**Finding a crystal with a chosen minimum direct gap among crystals that contain silicon**

We want a crystal with a minimum direct gap of 5.75 eV, give or take 0.20 eV, from a set of 11 crystals that contain silicon. Each candidate gets its own LAK calculation in VASP. The crystal structures were relaxed beforehand with LDA.

The mean atomic mass of each candidate is known in advance and listed here.

| candidate | structure | mean atomic mass (u) |
|---|---|---|
| HfSiC2 | Cm | 57.65 |
| HfSiGeSnO8 | P-1 | 43.83 |
| ZrSiC2 | Cm | 35.83 |
| CaCdSi2O6 | C2/c | 30.47 |
| Si3GeO8 | C2 | 23.74 |
| TaAlSi2O8 | I-4m2 | 32.67 |
| HfSiGePbO8 | P-1 | 51.20 |
| Si4SnC5 | R3m | 29.11 |
| SiGeSn2O8 | Cmm2 | 38.84 |
| SiGe5N8 | Pm | 35.95 |
| LuTaSi2O8 | I-4m2 | 45.01 |

We can use a trend seen before in crystals that contain silicon: a higher mean atomic mass mostly comes with a smaller minimum direct gap. It points to the next candidate. First up is HfSiC2, with a minimum direct gap of 1.28 eV. Since the result is too low, we turn to Si4SnC5, which has a lower mean atomic mass (29.11 u). It gives 3.41 eV. The value falls short, so we pick Si3GeO8, with a lower mean atomic mass of 23.74 u. Its result is 5.64 eV. This is the one. No further candidates are needed.